Finding the share of Te replaced by S that gives Sb4Te3Se3 (C2/m) a chosen mean nearest-neighbour distance

The task is to find the share of Te replaced by S at which Sb4Te3Se3 (C2/m) has a mean nearest-neighbour distance of 2.74 Å, within 0.01 Å. The calculations use PBEsol+D3 in SIESTA. Results can be obtained at 0, 33.3, 66.7 and 100 % only.

The first run, at 66.7 %, gives 2.80 Å. The value is too high. A single run gives no direction, so the next try is at 100 %. The result is 2.74 Å. This meets the target of 2.74 Å. The search took two runs.